# Finding the biaxial strain in the (0001) plane that gives TaMoSe3S (P3m1) a target volume per atom

The task is to find the biaxial strain in the (0001) plane at which TaMoSe3S (P3m1) has a volume per atom of 20.030 Å³, to within 0.030 Å³. The calculations use PBE+D3(BJ) in GPAW. The available settings are -1, -0.5, 0, +0.5 and +1 %, and no others can be used for a run.

The starting run at +1 % comes out at 20.193 Å³. The current value is too high, and since stretching a crystal usually gives it more volume, we choose +0.5 % for the next run. It yields 20.024 Å³. This matches the target of 20.030 Å³ within the tolerance, so the search stops after two runs. By interpolation, the setting for exactly 20.030 Å³ is about +0.518 %.